This section seeks, among 11 crystals that contain boron, one whose formation energy is -1.347 eV/atom within 0.050 eV/atom. Each candidate is calculated in turn with PET-MAD-S 1.6 in UPET. Listed below is the mean atomic mass of each candidate, which is already known.

<table>
<tr><th>candidate</th><th>mean atomic mass (u)</th></tr>
<tr><td>BN (wurtzite)</td><td>12</td></tr>
<tr><td>Sc2Al3BN6 (Cm)</td><td>22</td></tr>
<tr><td>Ga2BSbP2 (P1)</td><td>56</td></tr>
<tr><td>ScGa2BN4 (P3m1)</td><td>31</td></tr>
<tr><td>Ga2InB3As2P4 (P1)</td><td>47</td></tr>
<tr><td>Ga4BSb3As2 (R3m)</td><td>80</td></tr>
<tr><td>InB2N3 (Cm)</td><td>30</td></tr>
<tr><td>W3Mo3B2P2 (Amm2)</td><td>92</td></tr>
<tr><td>ScAl2BSb4 (P3m1)</td><td>75</td></tr>
<tr><td>In4B2As3P3 (Cm)</td><td>67</td></tr>
<tr><td>Ga2InB2As5 (I-4m2)</td><td>65</td></tr>
</table>

Among crystals that contain boron, a higher mean atomic mass has mostly gone with a higher formation energy in earlier results, and the choice of candidates follows this. With Ga2BSbP2 as the first candidate, the result is -0.182 eV/atom. The result is too high, so the next candidate should have a lower mean atomic mass: BN, at 12 u, which gives -1.338 eV/atom. This crystal is therefore the one that was sought.